This search looked for the biaxial strain in the (010) plane that brought the mean nearest-neighbour distance of PtSnTe4 (P2/m) to 2.761 Å, within 0.001 Å, using LDA calculations in SIESTA. Only -3, -2, -1 and 0 % were available as settings for the runs.

A first run was made at 0 %, giving 2.769 Å. At this point the result was too high. It is known that stretching a crystal usually moves its atoms apart, so the search moved to -2 %. This gave 2.753 Å. The straight line through the two latest points met the target at about -1.0 %. At -1 %, the nearest available setting, the result was 2.761 Å. That value was close enough to 2.761 Å, and the search stopped there, having taken three runs.